**Searching crystals that contain aluminium for a given band gap**

The question is which of 11 crystals that contain aluminium has a band gap of 1.65 eV, within 0.10 eV. The band gap is calculated with r2SCAN in GPAW 26.7.0, for one candidate at a time. All structures had first been relaxed with PBEsol.

For each candidate, the known mean atomic mass is listed below.

| candidate | structure | mean atomic mass (u) |
|---|---|---|
| AlGa5As4P2 | P1 | 61 |
| AlInO3 | R3m | 38 |
| AlGaAg2S4 | I-4 | 55 |
| Na2LiAlH6 | Fm-3m | 9 |
| AlGePbH | P3m1 | 77 |
| AlGa2Sb3 | P3m1 | 89 |
| Y2AlGaO6 | R-3 | 37 |
| AlCoCuIr | F-43m | 85 |
| AlInO3 | P6_3/mmc | 38 |
| Al2Ga2In4Sb3As5 | Amm2 | 87 |
| AlGaAsP | Pm | 51 |

Earlier results for crystals that contain aluminium show that those with a higher mean atomic mass mostly have a smaller band gap. This guides the choice.

AlCoCuIr is the first candidate. Its band gap is 0.00 eV.

This lies below the target. A crystal with a lower mean atomic mass is tried next: AlGa5As4P2, at 61 u. The result is 1.58 eV.

So this crystal meets the target of 1.65 eV. The search stops.